Searching crystals of space group Cm for a target mean nearest-neighbour distance

This entry looks for a mean nearest-neighbour distance of 2.72 Å, to within 0.01 Å, among 9 crystals of space group Cm, calculating one candidate at a time with PBE+D3(BJ) in VASP 6.6.1.

The mean atomic mass of each candidate is already known and is listed below.

```
candidate     mean atomic mass (u)
TaMoAs2I2                    113.4
Sb4Se3S3                      82.0
Bi3SbTe3Se2S                 132.2
Hf2SiGeTe8                   123.2
Ta2PdSe3S3                    89.0
As2SeS2                       58.6
Zr2HfSnSe8                    92.6
TaW3TeS7                      90.4
W2Se3S                       106.1
```

Among crystals of space group Cm, a higher mean atomic mass has mostly gone with a larger mean nearest-neighbour distance in earlier results, so the choice is made with that in mind.

First candidate: TaMoAs2I2, with a mean nearest-neighbour distance of 2.63 Å. The result lies below the target, so the search moves to a higher mean atomic mass. Hf2SiGeTe8, at 123.2 u, gives 2.72 Å. Close enough to 2.72 Å. This crystal is the one, found after two runs.